### Search among crystals that contain niobium for a crystal with a specified minimum direct gap

To identify a crystal with a minimum direct gap of 4.4 eV (tolerance 0.1 eV) among 11 crystals that contain niobium, r2SCAN calculations were run in the unnamed plane-wave code for one candidate at a time.

The table below gives the formation energy for each candidate, as obtained in previous calculations.

| candidate | structure | formation energy (eV/atom) |
|---|---|---|
| MgNb2O6 | C2/m | -2.921 |
| YNbPb2O6 | Fm-3m | -2.451 |
| NbPb2BiO6 | Amm2 | -1.784 |
| Rb3NbO8 | I-42m | -1.530 |
| Sr2NbGaO6 | Fm-3m | -2.976 |
| NbBiO4 | I4_1/a | -2.280 |
| LaNbO4 | C2/c | -3.427 |
| ScNbSn2O6 | P4/mmm | -2.301 |
| Cs3NbO8 | I-42m | -1.540 |
| NaCa2Nb3O10 | P4/mmm | -2.943 |
| LiNbS3 | R3c | -1.124 |

The choice was guided by earlier results for crystals that contain niobium, in which a higher formation energy mostly went with a smaller minimum direct gap. A first calculation for Sr2NbGaO6 yielded a minimum direct gap of 3.8 eV. As the last result was too low, the search moved to a lower formation energy and took LaNbO4 (-3.427 eV/atom), giving 4.4 eV. This value agreed with the target of 4.4 eV within the tolerance, and the crystal was taken as the one sought.